## Selecting from crystals that contain aluminium by formation energy

In this example we search 12 crystals that contain aluminium for a formation energy of -2.863 eV/atom, allowing 0.100 eV/atom, and we calculate the formation energy of one candidate at a time with LDA in the unnamed plane-wave code.

The table below gives the volume per atom of every candidate, taken from earlier calculations.

```
candidate   structure  volume per atom (Å³)
Al3AsP2          P3m1                  20.8
AlInO3            R3c                   9.9
LaTiAlPbO6      F-43m                  11.1
AlB5N6          P-6m2                   9.9
LaZrAlPbO6      F-43m                  12.0
AlCu             C2/m                  13.2
GaAlAs2         P-4m2                  22.2
AlGa3SbAs3       Pmm2                  23.5
MgAl7            R-3m                  16.4
AlBAsN          P-6m2                  14.8
ScAlGa2O6          R3                   9.6
AlIn3P2N2         R3m                  18.2
```

Our choice is guided by earlier results for crystals that contain aluminium, in which a larger volume per atom mostly went along with a higher formation energy.

The first candidate is AlInO3, and the calculation gives a formation energy of -2.602 eV/atom. This is too high, so a crystal with a smaller volume per atom is chosen next: ScAlGa2O6, with a volume per atom of 9.6 Å³. It gives -2.890 eV/atom. With this result inside the tolerance, we have found the crystal we were looking for.